**Setting the band gap of ZnS (zinc blende) by adjusting the biaxial strain in the (110) plane**

This page records a search for the biaxial strain in the (110) plane at which the band gap of ZnS (zinc blende) comes to 2.26 eV, with a tolerance of 0.01 eV. All runs use MS-PBEl in VASP 6.6.1. Only the settings -2, -1, 0, +1 and +2 % are available for runs.

We start at -2 %, which gives 2.52 eV.

The first run used the setting at one end of the range, and its value came out too high. That leaves only the settings on one side, so 0 % is tried next. It gives 2.48 eV.

The direction was right but the step too short. A run further on, at +1 %, gives 2.38 eV.

Drawing a straight line through the last two results puts the target at roughly +2.2 %. We therefore run at +2 %, the closest setting available, and get 2.26 eV.

That is close enough to the target of 2.26 eV, and the search stops after four runs.